This search looked for the share of Si replaced by Ti that gave SiO2 (P3_121) a band gap of 6.0 eV, within 0.1 eV. The band gap was calculated with revPBE, using GPAW 26.7.0. For the geometry, structures that had previously been relaxed with PBE were used. Runs were possible only at the settings 0, 33.3, 66.7 and 100 %, so the calculations were limited to these values.

I started at 66.7 %, which gave 3.6 eV. The value was below the target. Since one run could not show the direction, a second run was made at 33.3 %, which gave 4.2 eV. The change went the right way but fell short of the target, so I went further, to 0 %. It gave 5.9 eV. Since this lay within the tolerance, no further runs were needed, and three runs had been made in total.

The runs were recorded in the table below in the same order as they were made.

| share replaced (%) | band gap (eV) |
|---|---|
| 66.7 | 3.6 |
| 33.3 | 4.2 |
| 0 | 5.9 |